Target: a mean nearest-neighbour distance of 2.510 Å for ZrNbRu2Si2 (Pm), within 0.001 Å. Variable: pressure. Method: PET-OMAD-S in UPET 0.3.1. The set of possible settings is fixed. It consists of 0, 2, 4, 6 and 8 GPa.

At 0 GPa, the first run gives 2.526 Å. Because pressure usually brings the atoms closer together and the current value is too high, the next setting to try is 2 GPa. This yields 2.518 Å. From the last two runs, a straight line puts the target at about 4.0 GPa. At 4 GPa the value is 2.510 Å. That meets the tolerance, and the search stops after three runs.